# Finding a crystal with a chosen density among crystals with the half-Heusler structure

We search 13 crystals with the half-Heusler structure for a density of 3.92 g/cm³, within 0.30 g/cm³, calculating one candidate at a time with PET-OMat-S in UPET.

For each candidate, the mean atomic mass is already known. Here it is:

| candidate | mean atomic mass (u) |
|---|---|
| ZrPdGe | 90.09 |
| YbNiSb | 117.83 |
| AlInSi | 56.63 |
| ZrNiSn | 89.54 |
| MgAuN | 78.43 |
| SrHF | 35.88 |
| MoSO | 48.00 |
| MgZnSn | 69.46 |
| LiGaSi | 34.92 |
| HfCoBi | 148.80 |
| TaCoSb | 120.55 |
| LiCuS | 34.18 |
| TaNiSi | 89.24 |

Here the mean atomic mass helps us. For crystals with the half-Heusler structure, earlier results show that a higher mean atomic mass mostly means a higher density, so we pick candidates accordingly. We start with ZrPdGe, and its density comes out at 7.64 g/cm³. The result is above the target, so we go for a lower mean atomic mass. With AlInSi, at 56.63 u, we get 4.12 g/cm³. That matches what we want, so this crystal is our answer.